The effective hole mass of crystals of three elements and the search for a target value

Which of 8 crystals of three elements has an effective hole mass of 0.50 mₑ, within 0.04 mₑ? To answer this, candidates are calculated one after another with PBEsol in GPAW 26.7.0. The minimum direct gap of each candidate is known from earlier calculations and is listed in the table below.

```
candidate         structure  minimum direct gap (eV)
MgHfO3                 Cmce                      3.4
MgZn5O6                  C2                      1.0
Bi2TeO6                 R-3                      2.8
Rb2GeSe3               C2/m                      1.5
MgMoN2             P6_3/mmc                      1.6
Sn2IF3                 Cmcm                      2.4
KMgH3      cubic perovskite                      4.6
Cu3AgO2                R-3m                      0.8
```

The choice was guided by earlier results for crystals of three elements, among which those with a larger minimum direct gap mostly also have a larger effective hole mass.

Starting with MgHfO3, the calculated effective hole mass is 1.42 mₑ. This is too high, so a crystal with a smaller minimum direct gap is next: Bi2TeO6, whose minimum direct gap is 2.8 eV. It gives 5.20 mₑ. The result of Bi2TeO6 goes against the rule of thumb and lies further from the target, so the minimum direct gap does not explain everything. The search continues. Since the value is too high, the next candidate is Cu3AgO2, with a smaller minimum direct gap of 0.8 eV. Its result is 0.49 mₑ. This crystal is therefore the one the search was looking for.